The task is to find, among 9 crystals that contain hafnium, a crystal with a band gap of 0.556 eV, within 0.100 eV. We calculate the band gap for one candidate after another, with PBE in the unnamed plane-wave code. The following table gives the mean nearest-neighbour distance for each candidate, as obtained in earlier calculations.

| candidate | structure | mean nearest-neighbour distance (Å) |
|---|---|---|
| ZrHf2SnSe8 | R3m | 2.7484 |
| Nd2Hf2O7 | Fd-3m | 2.1535 |
| HfTi2 | C2/m | 2.9232 |
| HfWO5 | Pmm2 | 1.8901 |
| ZrHfO4 | I4_1/a | 2.0716 |
| ZrHf2N4 | Pm | 2.0575 |
| HfSn3O8 | I-42m | 2.0363 |
| HfTi3O8 | P-4m2 | 1.9373 |
| Zr2HfTa3N6 | Pmm2 | 2.2290 |

Earlier results for crystals that contain hafnium show that those with a larger mean nearest-neighbour distance mostly have a smaller band gap. We use this to guide the choice of candidates.

1. For ZrHf2N4, the first crystal we calculate, the band gap is 2.223 eV.
2. We are above the target, and a crystal with a larger mean nearest-neighbour distance comes next: Zr2HfTa3N6, at 2.2290 Å. Its result is 0.000 eV.
3. From a linear estimate based on the last two runs, the target should lie at a mean nearest-neighbour distance near 2.1861 Å. The closest candidate left is Nd2Hf2O7, with 2.1535 Å. Its result is 0.593 eV.

With this, the target of 0.556 eV is met, and the search among the crystals ends.